For Al2PN (P3m1), we looked for the biaxial strain in the (0001) plane at which the density was 2.832 g/cm³, give or take 0.008 g/cm³. We ran PBEsol in VASP at one setting after another. We could only run calculations at -2, -1, 0, +1 and +2 %, so we limited the search to these settings.

Our first run was at +1 %. It gave 2.714 g/cm³. At this point the value was too low. We knew that stretching a crystal usually lowers its density, so we chose −1 % as the next setting, on the side that this pointed to. It gave 2.791 g/cm³. We drew a straight line through the last two results. It crossed the target at about −2.1 %, so we ran the nearest available setting, −2 %, and got 2.833 g/cm³. This was within the tolerance, so the search stopped here.

To review the procedure, the table below shows every run in the order in which it was performed.

| strain (%) | density (g/cm³) |
|---|---|
| 1 | 2.714 |
| −1 | 2.791 |
| −2 | 2.833 |